The strain along the line at right angles to a shortest lattice vector under uniaxial stress at which WS2 (single layer) attains a given minimum direct gap

To determine the strain along the line at right angles to a shortest lattice vector under uniaxial stress at which WS2 (single layer) attains a minimum direct gap of 1.74 eV, within 0.01 eV, a series of PBE calculations was carried out in CP2K 2026.2. Calculations are available only at 0, +0.5, +1 and +2 %, so the search is confined to these settings.

A first run at 0 % produces 1.84 eV. With the first run placed at one end of the range of settings and its result too high, the remaining candidates all lay on one side, and the following run, at +1 %, gave 1.79 eV.

A straight line through the last two results reaches the target at about +2.00 %. The nearest available setting is +2 %, which gives 1.75 eV. This lies within the tolerance, and the search ended there.

The complete series of runs, in the order in which it was carried out, is given in the following table.

| strain (%) | minimum direct gap (eV) |
|---|---|
| 0 | 1.84 |
| 1 | 1.79 |
| 2 | 1.75 |